To identify a crystal with a linear thermal expansion coefficient at 300 K of 3.11 ×10⁻⁶/K (tolerance 0.70 ×10⁻⁶/K) among 12 crystals that contain tin, candidates were calculated sequentially with PET-OMAD-S in UPET 0.3.1.

Values of formation energy for each candidate, from earlier calculations, are listed below.

| candidate | formation energy (eV/atom) |
|---|---|
| Ge5Sn3 (P-43m) | 0.04 |
| Zr3Sn (Pm-3n) | −0.43 |
| Nb6IrSn (Pm-3) | −0.29 |
| Si3Sn5 (P-43m) | 0.13 |
| Ta6SnSb (Pm-3) | −0.12 |
| Li2AuSn (F-43m) | −0.56 |
| Rb2HgSnTe4 (I-42m) | −0.56 |
| MgAuSn (half-Heusler) | −0.47 |
| AuPdSn (I4/mmm) | −0.32 |
| Mg8GeSn3 (Pm-3m) | −0.22 |
| Mg2Sn (antifluorite) | −0.22 |
| ZnSnSb2 (I-42d) | −0.02 |

In earlier results for crystals that contain tin, formation energy and linear thermal expansion coefficient at 300 K mostly change in opposite directions. Candidates are chosen accordingly.

For MgAuSn, the first candidate, the calculated linear thermal expansion coefficient at 300 K is 17.45 ×10⁻⁶/K. The result exceeds the target. The next candidate has a higher formation energy: Ta6SnSb (−0.12 eV/atom), which gives 8.09 ×10⁻⁶/K. A linear estimate from the last two results gives a formation energy of roughly 0.07 eV/atom. The closest remaining candidate is Ge5Sn3 (0.04 eV/atom), with a result of 4.26 ×10⁻⁶/K. Fitting a straight line to the last two points, the target corresponds to a formation energy near 0.09 eV/atom. Si3Sn5, at 0.13 eV/atom, is the nearest candidate left and yields 2.77 ×10⁻⁶/K. This meets the target of 3.11 ×10⁻⁶/K, so the search ends with this crystal after four runs.